Which biaxial strain in the (010) plane gives Ga3AlAs4 (Cm) a volume per atom of 22.278 Å³, to within 0.050 Å³? GFN1-xTB runs in tblite settle this. Runs are possible only at the following settings: -4.5, -3, -1.5 and 0 %.

At 0 % the first run gives 23.407 Å³.

−1.5 % is chosen next, because the value is too high and stretching a crystal usually gives it more volume. It gives 22.976 Å³.

Drawing a straight line through the last two results puts the target near −3.9 %. The run at −4.5 %, the nearest setting, gives 22.312 Å³.

That is within the tolerance. The search stops here, after three runs.